The task is to find the pressure at which CsPt2Se3 (R-3m) has a density of 8.055 g/cm³, within 0.070 g/cm³. The calculations are carried out with PBE in CP2K 2026.2. Calculations can only be run at the following settings: 0, 2, 4 and 6 GPa.

Starting at 6 GPa, we obtain 8.262 g/cm³.

The value so far is too high. Since pressure raises the density, the next setting should be 4 GPa, which gives 7.917 g/cm³.

The target of 8.055 g/cm³ lies between the results for 4 GPa and 6 GPa, which are neighbouring settings, but neither result falls within the tolerance. The closer of the two is 4 GPa, with 7.917 g/cm³. A straight line between the two results would reach the target at about 4.8 GPa.